**The mean nearest-neighbour distance of crystals that contain gallium and a search for a set value**

The task is to find which of 11 crystals that contain gallium has a mean nearest-neighbour distance of 1.90 Å, to within 0.02 Å. We work through the candidates one by one. The calculations use PBE in VASP 6.6.1.

Below is the known mean atomic mass for each candidate.

| candidate | structure | mean atomic mass (u) |
|---|---|---|
| ScGa2InO6 | R3 | 40 |
| GaIn2As3 | C222_1 | 87 |
| ScGa5Co | P4/mmm | 65 |
| Ga3In2N5 | R-3m | 51 |
| CaMn2Ga2 | I4/mmm | 58 |
| CaGa2P2 | R-3m | 48 |
| YGa6 | Pm-3m | 72 |
| GaIn4As4P | I4mm | 86 |
| GaIn2N3 | Imm2 | 57 |
| ScGaCdC2 | P-4m2 | 50 |
| ScGaCu2O4 | P312 | 38 |

The choice was guided by earlier results for crystals that contain gallium. In that group, those with a higher mean atomic mass mostly have a larger mean nearest-neighbour distance. The first candidate is GaIn2N3. Its mean nearest-neighbour distance comes out as 2.04 Å. That value is too high. We move to a lower mean atomic mass and take CaGa2P2, whose mean atomic mass is 48 u. The result is 2.55 Å. With CaGa2P2, we got further from the target. This does not fit the rule of thumb. The mean atomic mass is only part of the story. The search continues. Since the result is too high, we look for a lower mean atomic mass. ScGaCu2O4 has 38 u. Its result is 1.91 Å. This is within the tolerance of the target. So this is the crystal we were looking for.